**Finding the biaxial strain in the (0001) plane that gives SiGe3 (P6_3mc) a chosen volume per atom**

The biaxial strain in the (0001) plane is varied until the volume per atom of SiGe3 (P6_3mc) comes to 22.592 Å³, within 0.040 Å³. The runs use MACE-MPA-0 in MACE. Only -2.4, -1.6, -0.8 and 0 % are possible as settings for the runs.

A first run at −1.6 % gives 22.029 Å³. The current result is too low, and stretching a crystal usually gives it more volume. The search therefore continues with −0.8 %, which gives 22.300 Å³.

Drawing a straight line through the last two results puts the target near +0.06 %. The next run is at 0 %, the nearest setting available, and gives 22.577 Å³. This is within the tolerance. The search is complete.

The table below lists every run described above, in the order in which it was made.

| strain (%) | volume per atom (Å³) |
|---|---|
| −1.6 | 22.029 |
| −0.8 | 22.300 |
| 0 | 22.577 |